Target: a band gap of 1.5 eV, within 0.1 eV, among 9 crystals of space group I-42d. Method: r2SCAN+D3(BJ)-ATM in the unnamed code, one candidate per run. Before the search starts, the mean nearest-neighbour distance of the candidates is already available from earlier calculations. The values are collected here.

```
candidate  mean nearest-neighbour distance (Å)
MgGeAs2                                  2.473
CO2                                      1.390
MgGeN2                                   1.919
MgGeBi2                                  2.773
CdSiP2                                   2.325
MgGeSb2                                  2.685
MgGeP2                                   2.376
MgCdO2                                   2.022
MgSiAs2                                  2.415
```

In earlier results for crystals of space group I-42d, those with a larger mean nearest-neighbour distance mostly had a smaller band gap. This trend is used to decide which candidate to try next.

Candidate 1 is MgGeP2, giving 1.7 eV.

Since the value is too high, the next crystal should have a larger mean nearest-neighbour distance. The choice is MgSiAs2, at 2.415 Å, and it yields 1.5 eV.

With this the search is complete. This crystal meets the target of 1.5 eV within the tolerance.